## Which pressure brings TaNbO5 (P2_1/m) to the target effective hole mass?

We want the pressure that brings the effective hole mass of TaNbO5 (P2_1/m) to 1.91 mₑ, allowing 0.01 mₑ either way. Calculations with PBE in CP2K settle this. All calculations start from structures relaxed with PBEsol. We can only run the calculation at 0, 4, 8 and 16 GPa.

The starting point is 0 GPa, with a result of 2.08 mₑ.

A first run at the outermost setting gave a value that was too high. The only way to go from there is toward the other end, so we tried 4 GPa next and got 2.04 mₑ.

A linear estimate based on the last two runs gives about 17.0 GPa. The closest available choice is 16 GPa, which yields 1.91 mₑ.

That falls within the tolerance, which finishes the search after three runs.

Here is a summary of all the runs above, listed in the order we ran them.

```
pressure (GPa)  hole mass (mₑ)
0                         2.08
4                         2.04
16                        1.91
```